### Screening crystals with the fluorite structure by minimum optical phonon frequency

We searched 14 crystals with the fluorite structure for a minimum optical phonon frequency of 530 cm⁻¹ (tolerance 30 cm⁻¹), calculating one candidate after another with PBEsol in VASP.

The table gives the volume per atom of each candidate, taken from earlier calculations.

| candidate | volume per atom (Å³) |
|---|---|
| PbCl2 | 27.6 |
| RuGe2 | 16.8 |
| NiGe2 | 15.2 |
| AgSn2 | 24.8 |
| MgF2 | 9.9 |
| CaH2 | 12.9 |
| PbBr2 | 32.0 |
| LaH2 | 14.6 |
| NiAs2 | 16.1 |
| SiGe2 | 19.3 |
| AcH2 | 16.6 |
| IrSi2 | 15.2 |
| TaH2 | 7.6 |
| NiCu2 | 13.1 |

For crystals with the fluorite structure, earlier results show that a larger volume per atom mostly goes with a lower minimum optical phonon frequency. The choice of candidate follows this. Starting with LaH2, we obtain 840 cm⁻¹. Too high. A larger volume per atom should help, so SiGe2 (19.3 Å³) comes next, giving 139 cm⁻¹. The last two results, taken on a straight line, point to a volume per atom near 16.7 Å³. Next is AcH2, closest at 16.6 Å³. It gives 815 cm⁻¹. A linear estimate from the last two points suggests a volume per atom near 17.7 Å³. The closest remaining candidate is RuGe2, at 16.8 Å³, giving 153 cm⁻¹. The search ends without a match. Judging by the results so far and the rule that guided the search, the crystal sought should have a volume per atom between 16.6 Å³ and 16.8 Å³, but none of the untried candidates falls within that range. The closest result was that of AcH2, at 815 cm⁻¹.